The question here is at which strain along [0001] under uniaxial stress the volume per atom of HfB2 (P6/mmm) comes within 0.006 Å³ of 10.101 Å³. I answered it with CHGNet 0.3.0 calculations in the chgnet package. Calculations are possible at 0, +1, +2 and +3 % only, and at no other setting.

My first run was at 0 %, and the result is 9.984 Å³. The current value is too low. From physics, stretching a crystal usually gives it more volume. The next setting is therefore +2 %, and there the value is 10.058 Å³. Taking the last two runs and joining them by a straight line gives about +3.2 % for the target. Running +3 %, the closest available, gives 10.101 Å³. With this result the search is finished, after three runs in total.